**Identification of a crystal with a given minimum direct gap among crystals of three elements**

Among 9 crystals of three elements, one with a minimum direct gap of 0.524 eV, within 0.100 eV, was sought. The minimum direct gap was calculated for one candidate at a time with GPAW at the PBEsol+D3 level. All structures had been relaxed previously, using PBE. The table below gives the previously known mean atomic mass of each candidate.

```
candidate  structure  mean atomic mass (u)
AlGaO3           R32                    29
Cu3Ag3N2       P-4m2                    68
GaAsO4        P3_121                    35
LiBeBi      P6_3/mmc                    75
LiBiO3          R-3c                    53
InCuO2          R-3m                    53
GeSnO4        I4_1md                    43
ZnSeO4          Cmcm                    35
GaAlN2          P3m1                    31
```

The selection is guided by earlier results for crystals of three elements, in which a higher mean atomic mass mostly went with a smaller minimum direct gap.

1. For GaAlN2, calculated first, the result was 2.633 eV.
2. A result above the target was obtained, so LiBiO3 was selected, having a higher mean atomic mass of 53 u. The calculation gave 0.670 eV.
3. Since the last result was too high, a candidate with a higher mean atomic mass was taken. For Cu3Ag3N2 (68 u), 0.516 eV was obtained.

This crystal meets the tolerance and is recorded as the result of the search, which required three runs.